The target is a lattice parameter a of 2.6737 Å for Co2Ag (CdI2 type), within 0.0030 Å. The setting to vary is share of Co replaced by Au. Each run uses EAM in LAMMPS 22 Jul 2025. The settings at which a calculation may be performed are restricted to 0, 5.56, 12.5 and 25 %.

The first run is at 5.56 %. It gives 2.6844 Å. Too high so far. One point cannot show the trend. The next run is at 12.5 %, and it gives 2.6974 Å. The last step went the wrong way. So the next run is on the other side, at 0 %. It gives 2.6750 Å. This result is within the tolerance. In total the search used three runs.

All runs are collected in the table below. The order is the order of calculation.

| share replaced (%) | a (Å) |
|---|---|
| 5.56 | 2.6844 |
| 12.5 | 2.6974 |
| 0 | 2.6750 |